## Screening aluminium vacancies in crystals that contain phosphorus for a chosen defect formation energy

We have 9 aluminium vacancies in crystals that contain phosphorus, and we want the one whose defect formation energy comes to 4.180 eV, give or take 0.040 eV. Each candidate gets its own PBEsol calculation in VASP. Here is the outward shift of the neighbours for each candidate, known from earlier calculations:

```
candidate,crystal structure,defect,mean outward shift of neighbours (Å)
Al6InP7,R3m,"Al vacancy (site 3 of 6), cell of 41 atoms",-0.114
AlP,Imm2,"Al vacancy, −1% biaxial strain in the (110) plane, cell of 31 atoms",-0.141
AlGaInP3,P3m1,"Al vacancy (site 2 of 2), cell of 35 atoms",-0.078
Al4PN3,P3m1,"Al vacancy (site 3 of 4), cell of 31 atoms",0.141
Al3GaSbAs2P,Pm,"Al vacancy (next to 3 As and 1 Sb), cell of 31 atoms",-0.329
Al2Ga6AsP7,P3m1,"Al vacancy (next to 4 P), cell of 47 atoms",-0.222
AlGaIn2P4,I-4,"Al vacancy, cell of 31 atoms",-0.232
Al2AsP,R3m,"Al vacancy (next to 3 As and 1 P), cell of 27 atoms",-0.238
Al6PN5,P3m1,"Al vacancy (site 1 of 6), cell of 35 atoms",0.390
```

To choose the next candidate, we lean on earlier results for aluminium vacancies in crystals that contain phosphorus, which show that those with a larger outward shift of the neighbours mostly have a higher defect formation energy. We start with the Al vacancy in AlP, and its defect formation energy comes out as 5.124 eV. The result exceeds the target. The next choice, the Al vacancy in Al3GaSbAs2P, has a smaller outward shift of the neighbours of -0.329 Å and gives 2.511 eV. If we draw a straight line through the last two points, the target sits near an outward shift of the neighbours of -0.209 Å. The nearest remaining candidate is the Al vacancy in Al2Ga6AsP7, at -0.222 Å, which gives 4.787 eV. From the last two results, a straight line says we need an outward shift of the neighbours of roughly -0.251 Å. Among the remaining crystals, the Al vacancy in Al2AsP is nearest with -0.238 Å. Its result is 4.193 eV. So this crystal is the one we wanted, and we are done.